## Selection by Debye temperature from crystals of space group P4/mmm

Target: Debye temperature of 422.9 K (tolerance 10.0 K). Candidates: 12 crystals of space group P4/mmm. Method: PET-OMat-S, UPET, one candidate per run. The table lists the mean nearest-neighbour distance of every candidate, taken from earlier calculations.

```
candidate  mean nearest-neighbour distance (Å)
Mn4Co3Ni                                  2.48
Al2CuPt                                   2.63
TiNbRu2                                   2.68
YPbBi2                                    3.43
LaSn2Pb                                   3.43
Ti2NiRu                                   2.63
Al3NiAg2                                  2.67
GaTlSeS                                   2.79
Ni3PtRu4                                  2.60
TiTaAg2                                   2.85
CoPdSi2                                   2.48
Ti4CN3                                    2.12
```

The choice of the next candidate follows a trend seen in earlier results for crystals of space group P4/mmm: a larger mean nearest-neighbour distance mostly comes with a lower Debye temperature.

1. The first candidate is TiTaAg2. Its Debye temperature is 257.1 K.
2. Too low. Next candidate with a smaller mean nearest-neighbour distance: Ni3PtRu4 (2.60 Å), result 427.3 K.

The result matches 422.9 K, so this crystal is the one sought. The search ends after two runs.